Out of 9 crystals of space group Cm, I wanted one whose mean nearest-neighbour distance came to 3.1303 Å within 0.0200 Å. I ran PET-OMat-S calculations in UPET 0.3.1, one candidate after another.

For every candidate the mean atomic mass was already available, as listed below.

| candidate | mean atomic mass (u) |
|---|---|
| Pb2TeSe | 155 |
| HfNbC | 94 |
| TaNbAl4Ni2 | 62 |
| GaAgHg2Se3S | 106 |
| Mn5Fe5Si2B4 | 41 |
| MnGeSb2TeSe4 | 91 |
| BaSrBi2O6 | 74 |
| Ge2BiSbTe5 | 124 |
| Co3Ni3Pd4 | 78 |

For crystals of space group Cm, a higher mean atomic mass had mostly gone with a larger mean nearest-neighbour distance in earlier results. I chose candidates with that in mind. The search began with HfNbC, for which I got 2.2238 Å. The result was below the target, so the next candidate needed a higher mean atomic mass. I chose Pb2TeSe (155 u), which gave 3.1196 Å. That was within the tolerance of the target, so this crystal was the one I was looking for.